A target electron affinity in sheets that contain selenium

Out of 10 sheets that contain selenium, we want the one with an electron affinity of 4.00 eV, give or take 0.02 eV. Each candidate gets its own LDA run in GPAW. We didn't relax the structures in this step. They'd been relaxed with r2SCAN before. Each candidate has a known band gap from earlier calculations. They are listed below.

| candidate | band gap (eV) |
|---|---|
| Ga3TeSe2 | 1.5 |
| GaSe | 1.8 |
| Mo2TeSe2S | 1.3 |
| Bi2Sb2Te4SeS | 0.6 |
| VReSe4 | 1.0 |
| Pt3Se4S2 | 1.3 |
| Al3Se2S | 1.9 |
| AlGa3In4Se2S6 | 1.8 |
| WMoSe4 | 1.4 |
| Pt3Te2Se2S2 | 0.7 |

Earlier results for sheets that contain selenium show a pattern. Those with a larger band gap mostly have a smaller electron affinity. We use that to pick the next candidate.

First candidate: Bi2Sb2Te4SeS. Result: 4.79 eV. Too high. So next we want a larger band gap. That's GaSe, at 1.8 eV. It gives 4.01 eV. So this is the crystal we were looking for.